We want to find the biaxial strain in the (110) plane at which SiGe (zinc blende) has a mean nearest-neighbour distance of 2.3977 Å, give or take 0.0020 Å. To find it, we run PBE calculations in CP2K. The available settings are limited to -1.6, -0.8, 0, +0.8 and +1.6 %.

Our first try is at +1.6 %, which gives 2.4378 Å.
Our current value is too high, and stretching a crystal usually moves its atoms apart. The search therefore moves to +0.8 %, which gives 2.4322 Å.
We are heading in the right direction, just not far enough yet. At 0 % the result is 2.4268 Å.
The last step went the right way but not far enough, so we go on to -0.8 %. It gives 2.4121 Å.
A straight line through the last two runs reaches the target at about -1.58 %. The nearest setting available is -1.6 %, which gives 2.3979 Å.
The result is close enough to the target, so we are done after five runs.